At which biaxial strain in the (001) plane does the volume per atom of MgCd2Se2S (Imm2) reach 26.973 Å³, within 0.030 Å³? Calculations with PBE in VASP answer this. Calculations are available only at the following settings: -3.6, -2.4, -1.2 and 0 %.

The first run, at 0 %, gives 27.427 Å³. The value so far is too high. Since stretching a crystal usually gives it more volume, the next setting should lie on the side this indicates, so we try -1.2 %. It gives 27.218 Å³.

A linear estimate from the last two runs puts the target at about -2.6 %. The nearest setting we can use is -2.4 %, and it gives 26.985 Å³. The result lies within the tolerance, so no further runs are needed.